We look for the pressure that brings the volume per atom of Te (P3_121) to 31.5 Å³, to within 0.4 Å³, with PBE calculations run in the unnamed code. Runs can be done only at 0, 3, 5, 7.5 and 10 GPa.

A first calculation at 0 GPa yields 35.1 Å³. The current result is too high. Because pressure lowers the volume per atom, the step goes to 5 GPa. It gives 30.3 Å³. A linear estimate based on the last two runs gives about 3.8 GPa. The closest setting available is 3 GPa, with 31.6 Å³. The result is close enough to 31.5 Å³, and the search ends here.